This search runs through 10 lead-doped crystals, one calculation at a time, until one has a maximum gap near the Fermi level of 1.636 eV, within 0.040 eV. All calculations use r2SCAN+rVV10 in the unnamed plane-wave code. Previous calculations have established the distance to the site's neighbours of every candidate. These values are collected in the following table.

<table>
<tr><th>candidate</th><th>crystal structure</th><th>defect</th><th>mean distance to neighbours (Å)</th></tr>
<tr><td>GaCuSiO4</td><td>Cc</td><td>Pb-doped, cell of 42 atoms</td><td>2.3623</td></tr>
<tr><td>Bi3SbTe5Se</td><td>Cm</td><td>Pb-doped, cell of 40 atoms</td><td>3.1837</td></tr>
<tr><td>BaCuSi2P3</td><td>P2_1/m</td><td>Pb-doped, cell of 28 atoms</td><td>2.6253</td></tr>
<tr><td>AlAgS2</td><td>P3m1</td><td>Pb-doped, cell of 36 atoms</td><td>2.7146</td></tr>
<tr><td>Al5GaAs3P3</td><td>P3m1</td><td>Pb-doped, cell of 48 atoms</td><td>2.6665</td></tr>
<tr><td>GeSb2Te4</td><td>R3m</td><td>Pb-doped, cell of 28 atoms</td><td>3.0421</td></tr>
<tr><td>InCuO2</td><td>R-3m</td><td>Pb-doped, cell of 28 atoms</td><td>2.3658</td></tr>
<tr><td>ZnGeAs2</td><td>I-42d</td><td>Pb-doped, cell of 40 atoms</td><td>2.6640</td></tr>
<tr><td>GaN</td><td>zinc blende</td><td>Pb-doped, cell of 54 atoms</td><td>2.1932</td></tr>
<tr><td>SrSc2O4</td><td>Cmcm</td><td>Pb-doped, cell of 42 atoms</td><td>2.3240</td></tr>
</table>

In earlier results for lead-doped crystals, the distance to the site's neighbours and the maximum gap near the Fermi level have mostly moved in opposite directions, so that a larger distance to the site's neighbours meant a smaller maximum gap near the Fermi level. The search follows this trend. The first candidate is Pb-doped ZnGeAs2, whose maximum gap near the Fermi level comes out at 0.527 eV. Since the value falls short, the search moves to Pb-doped GaN, whose distance to the site's neighbours of 2.1932 Å is smaller. It gives 1.629 eV. The value now falls within the accepted range around the target, so this is the crystal the search was after.